### Search for the biaxial strain in the (001) plane at which Sr2ZrHfO6 (P4/mcc) reaches a target volume per atom

Which biaxial strain in the (001) plane gives Sr2ZrHfO6 (P4/mcc) a volume per atom of 14.243 Å³, within 0.020 Å³? This is determined with PBE in Quantum ESPRESSO 7.5. No settings other than -0.75, 0, +0.75 and +1.5 % are available for runs.

A first run at 0 % yields 14.078 Å³.

The value so far is too low. Since stretching a crystal usually gives it more volume, the next run uses +0.75 %, which gives 14.236 Å³.

This meets the target within the tolerance. The search ends after two runs.